## Screening crystals that contain aluminium for a given density of states near the Fermi level

Which of 16 crystals that contain aluminium has a density of states near the Fermi level of 0.645 states/eV per atom, within 0.010 states/eV per atom? To answer this, candidates are calculated one after another using PBE+D3(BJ) in CP2K 2026.2. The crystal structures were relaxed beforehand with PBEsol, a different method from the one used for the values here. The table below lists the known mean atomic mass of each candidate.

```
candidate,structure,mean atomic mass (u)
Al3Cu2,Immm,42
AlInAs2,P-6m2,73
Al3Cu,P-3m1,36
NaAlSi,P4/nmm,26
AlInB2Sb4,Cm,81
Al3Cu2,C2/m,42
AlBPN,Cm,21
LiAlAg2,Heusler,62
SrAl2Ag,P4/mmm,62
Al5Cu3Ag2,C2/m,54
InAlSb2,P-6m2,96
AlB4AsP4,Imm2,27
AlGa2Sb2As,I-4m2,81
AlSbP2Br2,P2/m,62
AlB2PN2,Imm2,18
AlAg,R-3m,67
```

The choice is guided by earlier results for crystals that contain aluminium, in which a higher mean atomic mass usually accompanies a higher density of states near the Fermi level.

AlSbP2Br2 is taken first, and its density of states near the Fermi level is 0.233 states/eV per atom. Since the result is below the target, InAlSb2 is chosen next for its higher mean atomic mass of 96 u. Its result is 0.652 states/eV per atom. That matches the target of 0.645 states/eV per atom to within tolerance, so this crystal is the one sought, found after two runs.